Question: which of 8 crystals of space group P3m1 that contain carbon has a band gap of 1.406 eV, within 0.050 eV? We calculate the band gap with HSE06@PBE in GPAW, one candidate at a time. The geometries come from an earlier relaxation with LDA, not from the method used for the values. The table lists the known mean atomic mass of each candidate.

```
candidate  mean atomic mass (u)
Si7GeC8                   22.83
SiC                       20.05
HfSiC2                    57.65
HfSi7C8                   29.45
Si5GeC6                   23.76
ZrSi7C8                   23.99
HfC                       95.25
Si5SnC6                   27.60
```

Earlier results on crystals of space group P3m1 that contain carbon link the two properties. Where the mean atomic mass is higher, the band gap is mostly smaller, and this guides which candidate to try.

Starting with Si5GeC6, we get a band gap of 2.602 eV.

The result is above the target, so we move to a higher mean atomic mass. HfSiC2 has 57.65 u and gives 1.930 eV.

Too high. So next a crystal with a higher mean atomic mass: HfC, whose mean atomic mass is 95.25 u. It gives 1.299 eV.

So this is where the search stops. Going by the results so far and the rule we used to pick candidates, the crystal we want should have a mean atomic mass between 57.65 u and 95.25 u. None of the untried candidates falls in that range. The closest we got was HfC's, at 1.299 eV.